Here is our question. Which of 11 crystals that contain zinc has a band gap of 4.4 eV, within 0.1 eV? We calculate the band gap for one candidate at a time, using mTASK in VASP. The structures used here were not relaxed with the same method. They were relaxed beforehand with r2SCAN. Each candidate has a known mean atomic mass. The following table lists them.

```
candidate           mean atomic mass (u)
Zn3TeSeS (Imm2)                       72
ZnSiO3 (R3c)                          28
ZnO2 (Pa-3)                           32
MgZnS2 (R3m)                          38
Zn3BeS4 (P-43m)                       42
MgZn3S4 (P-43m)                       44
ZnTe (zinc blende)                    96
ZnGeO3 (R3c)                          37
ZnCd2S3 (P3m1)                        64
ZnCdO2 (Cm)                           52
MgZnO2 (R3m)                          30
```

Earlier results for crystals that contain zinc show a trend. Those with a higher mean atomic mass mostly have a smaller band gap. We use this to guide our choice.

First we calculate ZnCd2S3. The result is 3.1 eV. The result is below what we want. We turn to Zn3BeS4, which has a lower mean atomic mass of 42 u. Its calculation gives 4.9 eV. The result is above what we want. We turn to ZnCdO2, which has a higher mean atomic mass of 52 u. Its calculation gives 1.3 eV. A straight line through the last two results puts the target at a mean atomic mass of about 43 u. Of the remaining candidates, MgZn3S4 comes nearest (44 u), and it gives 4.4 eV. This crystal is the one we wanted. The search ends after four runs.